## Searching crystals of space group P2/m for a given maximum zone-centre phonon frequency without LO shift

The task is to find, among 10 crystals of space group P2/m, one with a maximum zone-centre phonon frequency without LO shift of 348.45 cm⁻¹, within 4.00 cm⁻¹. Candidates are calculated one by one with PET-OMat-S+D3(BJ) in UPET 0.3.1.

The table lists the volume per atom of each candidate. The values come from earlier calculations.

```
candidate    volume per atom (Å³)
ScAgBr4                      28.0
NaLaMg4P4                    21.5
LiInBi8Te14                  32.2
ScAgI4                       33.8
BiSbTe3                      33.0
HfSeS                        23.0
ScAgCl4                      24.6
MgZnCl4                      21.7
ZrSn3S8                      22.5
CaCdBr4                      30.5
```

In crystals of space group P2/m, the maximum zone-centre phonon frequency without LO shift is mostly lower where the volume per atom is larger. Earlier results show this, and we use it to choose.

1. ScAgBr4 is calculated first. It gives 261.54 cm⁻¹.
2. Too low. Next comes a crystal with a smaller volume per atom, NaLaMg4P4 (21.5 Å³). Result: 349.69 cm⁻¹.

That is close enough to 348.45 cm⁻¹. This crystal is the answer.